**Matching a wanted density within crystals that contain oxygen**

Among 12 crystals that contain oxygen, the workflow searches for one with a density of 6.6 g/cm³ within 0.2 g/cm³. The density is obtained from BLYP calculations in VASP, one candidate at a time.

The search is guided by the mean atomic mass, which is known for each candidate and listed here.

```
candidate,structure,mean atomic mass (u)
PbO2,rutile,79.7
TiO,WC type,31.9
CoO,CsCl type,37.5
HfO2,rutile,70.2
ZrO2,P4_2/nmc,41.1
BPO4,I-4,17.6
CaO,rock salt,28.0
SrO,rock salt,51.8
SiO2,I4/mmm,20.0
CuO,wurtzite,39.8
In2O3,R-3c,55.5
BaTiO3,P4mm,46.6
```

Earlier results for crystals that contain oxygen show that those with a higher mean atomic mass mostly have a higher density. The next candidate is chosen with this in mind.

1. The first crystal to be calculated is PbO2, and the result is 8.5 g/cm³.
2. The last result exceeds the target, so HfO2 is calculated next, with a lower mean atomic mass of 70.2 u. It gives 8.9 g/cm³.
3. The calculation for HfO2 did not follow the rule of thumb and moved away from the target. This means the mean atomic mass does not account for everything, and further candidates are tried. Because the value is too high, the search turns to BaTiO3, which has a lower mean atomic mass (46.6 u). The calculation gives 5.4 g/cm³.
4. By a straight line through the two latest results, the target lies near a mean atomic mass of 54.7 u. So next is In2O3, at 55.5 u: 6.7 g/cm³.

The search is complete after four runs, because this crystal matches the target within the tolerance.